For CsGeI2Br (Pmmm), we look for the biaxial strain in the (001) plane giving a mean nearest-neighbour distance of 3.099 Å, accepting results within 0.002 Å. The calculations use PBEsol in GPAW. Runs are possible at -1.6, -0.8, 0, +0.8 and +1.6 % and at no other setting.

The search begins with a run at +0.8 %. The result is 3.091 Å. At this point the result is too low. It is known that stretching a crystal usually moves its atoms apart, so the search moves to +1.6 %, obtaining 3.098 Å. With this value inside the tolerance, the workflow finishes.